**Finding the strain along [11-20] under uniaxial stress that gives ZrNbN2 (P-6m2) a chosen density**

We look for the strain along [11-20] under uniaxial stress that brings the density of ZrNbN2 (P-6m2) to 7.52 g/cm³, within 0.01 g/cm³, using PET-OMat-S calculations in UPET 0.3.1. Runs are possible only at the following settings: 0, +1.5, +3 and +4.5 %.

First run: 0 %, giving 7.69 g/cm³.
So far the value is too high, and stretching a crystal usually lowers its density. Hence the next run uses +1.5 %. Result: 7.63 g/cm³.
The last two runs give a linear estimate of about +4.2 %. At +4.5 %, the nearest available setting, the result is 7.52 g/cm³.
This lies within the tolerance of the target, so no further run is needed. Total: three runs.

In order, the runs were as follows.

| strain (%) | density (g/cm³) |
|---|---|
| 0 | 7.69 |
| 1.5 | 7.63 |
| 4.5 | 7.52 |